Selecting from crystals with the spinel structure that contain oxygen by maximum zone-centre phonon frequency without LO shift

This section searches 12 crystals with the spinel structure that contain oxygen for a maximum zone-centre phonon frequency without LO shift of 561.67 cm⁻¹, within 8.00 cm⁻¹. Each candidate is calculated in turn with MACE-MPA-0 in MACE.

The following table gives the volume per atom of each candidate. The values come from earlier calculations.

\begin{tabular}{lr}
\hline
candidate & volume per atom (Å³) \\
\hline
Mg2ZrO4 & 11.8 \\
CrIn2O4 & 13.7 \\
Mg2SiO4 & 9.8 \\
Cu2SnO4 & 11.7 \\
MgIn2O4 & 13.2 \\
PdRh2O4 & 12.1 \\
CdNi2O4 & 11.3 \\
Mg2SnO4 & 11.6 \\
ZnAl2O4 & 9.8 \\
Al2CoO4 & 9.8 \\
Al2GeO4 & 11.2 \\
In2CdO4 & 14.5 \\
\hline
\end{tabular}

Within crystals with the spinel structure that contain oxygen, the maximum zone-centre phonon frequency without LO shift is mostly lower where the volume per atom is larger. This rule from earlier results directs the search. The first run is for Mg2SnO4. It gives 673.09 cm⁻¹. This is above the target. The next crystal is MgIn2O4, whose volume per atom of 13.2 Å³ is larger. It gives 565.98 cm⁻¹. This is within the tolerance. This crystal is the one sought.